We used Quantum ESPRESSO with LDA to work out which strain along [100] under uniaxial stress gave V2O5 (Pmmn) an effective electron mass of 1.919 mₑ, allowing 0.008 mₑ either way. Only the settings -1, 0, +1 and +2 % are admissible for the calculations.

We started at +2 % and got 2.131 mₑ. That first run, at the outermost setting, gave a value that was too high. Nothing lay past it, so we went the other way to 0 %, and the result was 1.937 mₑ. The last change helped but fell short, so the next run went further, at -1 %, and gave 1.916 mₑ. So we had hit the target within the tolerance and stopped.